## Matching a wanted elastic constant C44 among crystals that contain titanium

Among 12 crystals that contain titanium, we look for one whose elastic constant C44 is 136.32 GPa, give or take 5.00 GPa, using PET-OMat-S in UPET 0.3.1 to calculate one candidate after another. Earlier calculations supply one number per candidate, the formation energy:

| candidate | formation energy (eV/atom) |
|---|---|
| TiCoAg2 (P4mm) | −0.04 |
| TiCuW (P4/nmm) | −0.13 |
| TiWTe8 (P422) | −0.21 |
| Ti6FeTeS (P-6) | −0.58 |
| TiTaC2 (P4/mmm) | −0.82 |
| Hf4TiNbN6 (P3m1) | −1.66 |
| ZrTi6CrC4 (P-6m2) | −0.56 |
| TiMoN (P3m1) | −0.90 |
| TiWMoC2 (R3m) | −0.28 |
| TiTa8AlC6 (P-6m2) | −0.58 |
| TiZn (CsCl type) | −0.20 |
| Hf2TiCN2 (P-3m1) | −1.53 |

Within crystals that contain titanium, earlier results link a higher formation energy to a lower elastic constant C44 in most cases. That link steers the choice.

First up is Ti6FeTeS, which gives 63.86 GPa. Since the result is too low, the search turns to Hf2TiCN2, whose formation energy is lower at −1.53 eV/atom. Its result is 172.80 GPa. The result is too high. Aiming lower, we pick a candidate with a higher formation energy, namely TiMoN with −0.90 eV/atom, and obtain 70.49 GPa. Across three runs, the results and the guiding rule narrowed the likely formation energy of the wanted crystal to between −1.53 eV/atom and −0.90 eV/atom. Yet the list of untried candidates holds none in that range. The search therefore closes with Hf2TiCN2 as the closest result, at 172.80 GPa.